# Search for a given maximum zone-centre phonon frequency without LO shift among crystals of three elements

The aim is to identify, among 9 crystals of three elements, a crystal whose maximum zone-centre phonon frequency without LO shift is 268.7 cm⁻¹ within 10.0 cm⁻¹. Calculations with HSE06 in VASP 6.6.1 are performed on one candidate at a time.

The volumes per atom of the candidates are known from previous calculations and are given below.

```
candidate	structure	volume per atom (Å³)
Be4Te3Se	P-4m2	20.9
ScInS2	R-3m	22.8
BaSrTe2	R-3m	40.5
Mg4TeSe3	Pm-3m	21.8
Mg3CdTe4	P-43m	34.1
LiTaSe3	R3c	21.9
BaSnO3	cubic perovskite	14.0
MgHgS2	R-3m	24.3
CuBSe2	I-42d	17.0
```

For crystals of three elements, the maximum zone-centre phonon frequency without LO shift has been found in most cases to decrease as the volume per atom increases, which informs the selection of the next candidate. The initial candidate, BaSnO3, gives a value of 626.2 cm⁻¹. The value lies above the target. The next candidate is therefore Mg3CdTe4, with a larger volume per atom of 34.1 Å³, and its calculation yields 269.8 cm⁻¹. The result matches the target of 268.7 cm⁻¹, so this crystal is the one sought, found after two runs.